## Identifying a crystal with a given maximum zone-centre phonon frequency without LO shift among crystals that contain zinc

We search 11 crystals that contain zinc for one with a maximum zone-centre phonon frequency without LO shift of 274.89 cm⁻¹ within 40.00 cm⁻¹, calculating maximum zone-centre phonon frequency without LO shift with SevenNet-0 in SevenNet for one candidate at a time.

For each candidate, the mean nearest-neighbour distance is available from earlier calculations and is given in the table below.

<table>
<tr><th>candidate</th><th>mean nearest-neighbour distance (Å)</th></tr>
<tr><td>ZnO (wurtzite)</td><td>2.003</td></tr>
<tr><td>ZnHgS2 (R-3m)</td><td>2.641</td></tr>
<tr><td>RbZnCO3F (P-6m2)</td><td>1.745</td></tr>
<tr><td>YZn (CsCl type)</td><td>3.102</td></tr>
<tr><td>MgZn5Te6 (R3)</td><td>2.690</td></tr>
<tr><td>HfZnO3 (R3c)</td><td>2.030</td></tr>
<tr><td>Mg2Zn3O5 (I-4m2)</td><td>1.998</td></tr>
<tr><td>ZnSiN2 (P-6m2)</td><td>1.968</td></tr>
<tr><td>Zn6Te5Se (C2/m)</td><td>2.785</td></tr>
<tr><td>Zn3CdO4 (Cm)</td><td>2.027</td></tr>
<tr><td>K2ZnH4 (I4/mmm)</td><td>2.096</td></tr>
</table>

Previous results for crystals that contain zinc establish a tendency for the maximum zone-centre phonon frequency without LO shift to be lower where the mean nearest-neighbour distance is larger. The search makes use of this.

Initial candidate: ZnO, with 515.00 cm⁻¹. Since the result is too high, the next candidate has a larger mean nearest-neighbour distance. K2ZnH4, with 2.096 Å, gives 1170.44 cm⁻¹. The result for K2ZnH4 moved away from the target, contrary to the rule of thumb, indicating that mean nearest-neighbour distance is not the only factor. The next candidate, YZn, has a larger mean nearest-neighbour distance of 3.102 Å, chosen because the last result was too high. Its result is 110.21 cm⁻¹. From a linear fit to the last two results, the target corresponds to a mean nearest-neighbour distance near 2.946 Å. Zn6Te5Se, at 2.785 Å, is calculated next: 133.56 cm⁻¹. The result is too low. Next is a crystal with a smaller mean nearest-neighbour distance: ZnHgS2, with 2.641 Å. It gives 262.11 cm⁻¹. This crystal is therefore identified as the one sought, and no further candidates are examined.